## Finding a target volume per atom for InGaZnO4 (R3m) by varying the strain along [0001] under uniaxial stress

Using PET-OMAD-S in UPET, we calculate the volume per atom of InGaZnO4 (R3m) at several settings of the strain along [0001] under uniaxial stress, looking for the one that gives 11.63 Å³ within 0.01 Å³. Runs are available at -4.5, -3, -1.5 and 0 % and at no other settings.

The first run, at -4.5 %, gives 11.53 Å³. The result is too low, and stretching a crystal usually gives it more volume. Following that, we choose -1.5 % for the next run and obtain 11.64 Å³. This is within the tolerance of the target, so the search ends here after two runs.